**Target volume per atom of ScVSi2 (Pmma): search over pressure**

For ScVSi2 (Pmma), the pressure is to be found at which the volume per atom equals 14.5 Å³ to within 0.1 Å³. The question is answered by calculations with MACE-MPA-0, using MACE 0.3.16. No settings other than 0, 2.5, 5 and 7.5 GPa were considered in the calculations.

First, a run at 0 GPa is performed, giving 14.9 Å³. The next run used 5 GPa, which gave 14.2 Å³. This setting was chosen on the side indicated by physics, since pressure lowers the volume per atom and the preceding value was too high. By a linear estimate from the last two runs, the target lies at about 2.9 GPa. The run is made at the nearest available setting, 2.5 GPa, and gives 14.5 Å³. The target 14.5 Å³ is thereby reached within the tolerance, and no further runs were made.

A complete record of the runs, arranged in the order in which they were made, is given in the table below.

```
pressure (GPa)  volume per atom (Å³)
0                               14.9
5                               14.2
2.5                             14.5
```